Control of the minimum direct gap of TiSnPb2O6 (P4/mmm) by the pressure

At which pressure does the minimum direct gap of TiSnPb2O6 (P4/mmm) reach 2.330 eV, within 0.010 eV? PBE calculations in CP2K answer this. All structures come from an earlier relaxation with PBEsol. Calculations are available only at the following settings: 0, 4, 8 and 12 GPa.

A first run is made at 12 GPa. It gives 2.384 eV. Because the first setting lay at the limit of the range and the value came out too high, only one side is left to search. The run at 4 GPa gives 2.257 eV. The last two runs, joined by a straight line, meet the target at about 8.6 GPa. The run at 8 GPa, the nearest available, gives 2.328 eV. The value falls inside the tolerance around the target, 2.330 eV, and the search ends.

The following table gives every run in order of execution.

\begin{tabular}{lr}
\hline
pressure (GPa) & minimum direct gap (eV) \\
\hline
12 & 2.384 \\
4 & 2.257 \\
8 & 2.328 \\
\hline
\end{tabular}